We seek the pressure at which Zr4HfO10 (Immm) has a minimum direct gap of 3.536 eV (tolerance 0.006 eV). The minimum direct gap is calculated with PBEsol, using the unnamed code. Restrict the search to 0, 3, 6 and 12 GPa, since these are the only settings at which runs can be carried out.

We start at 0 GPa and obtain 3.476 eV.

Since the first run was already at an end of the range and came out too low, all remaining settings lie on one side. 3 GPa is next and gives 3.507 eV.

A linear estimate from the last two runs puts the target near 5.8 GPa. We take the closest setting, 6 GPa, and obtain 3.537 eV.

That lies within the tolerance, and the search is complete after three runs.